The question was at which strain along [001] under uniaxial stress the uniaxial stress of RbNaS (P4/nmm) reached 0.17 GPa, within 0.02 GPa. It was answered with PBEsol calculations in VASP. Runs were available for -1, -0.5, +0.5 and +1 %, and only for these.

The first run, at −0.5 %, gave −0.12 GPa. The value so far was too low. Because more stretching needs more tensile stress, the next run used +0.5 %, which gave 0.12 GPa. The direction was right but the target was not yet reached, so a run at +1 % followed, giving 0.24 GPa. Between the neighbouring settings +0.5 % and +1 %, the results bracketed the target of 0.17 GPa, yet neither lay within the tolerance. The nearer of the two was +0.5 %, at 0.12 GPa. Interpolating in a straight line gave about +0.71 % for the target.

All runs are collected in the table below, in the sequence in which they were performed.

```
strain (%),uniaxial stress (GPa)
-0.5,-0.12
0.5,0.12
1,0.24
```